A search of point defects in crystals that contain germanium for a given maximum gap near the Fermi level

Among 9 point defects in crystals that contain germanium, one with a maximum gap near the Fermi level of 0.53 eV, within 0.04 eV, is sought. Calculations use optB88-vdW in CP2K, one candidate per run. The table lists the change in volume per atom of every candidate, taken from earlier calculations.

| candidate | crystal structure | defect | change in volume (%) |
|---|---|---|---|
| Mg2GeSnO6 | R3 | In-doped, cell of 40 atoms | 3.205 |
| GeSnO4 | Cmmm | Si-doped, cell of 24 atoms | -2.341 |
| HfTiGe2O8 | Pmm2 | 6.25% Cl | 3.154 |
| SiGe2 | C2/m | B-doped, cell of 24 atoms | -4.135 |
| ScGe2SbTe5 | P3m1 | 5% Bi | 0.661 |
| Si5Ge | C2/m | Sn-doped, cell of 24 atoms | 2.108 |
| Si7Ge3 | Imm2 | 16.7% As | -0.277 |
| Si2Ge | Pm | B-doped, cell of 24 atoms | -3.383 |
| GeSb2Se4 | R3m | Cd-doped, cell of 28 atoms | -1.149 |

In earlier results for point defects in crystals that contain germanium, the change in volume per atom and the maximum gap near the Fermi level mostly rise together. A candidate with a larger change in volume per atom is therefore expected to have a larger maximum gap near the Fermi level.

Cd-doped GeSb2Se4 is calculated first and gives 0.31 eV.

To raise the value, Si7Ge3 with 16.7% As (change in volume per atom -0.277 %, so larger) is tried: 0.54 eV.

The target is met within the tolerance, and this crystal ends the search.